The aim is to find the strain along [110] under uniaxial stress at which the volume per atom of Ba2HfTiO6 (P4/mmm) reaches 13.905 Å³, to within 0.008 Å³. Calculations with MACE-MPA-0 in MACE are used for this. Calculations are restricted to -2.4, -1.6, -0.8 and 0 %, with no values in between.

A first run at 0 % yields 14.023 Å³.

Because stretching a crystal usually gives it more volume, a value that is too high points towards -0.8 %. That setting yields 13.965 Å³.

A straight line through the last two runs reaches the target at about -1.63 %. The nearest available setting is -1.6 %, which gives 13.909 Å³.

This is within the tolerance, so the search ends.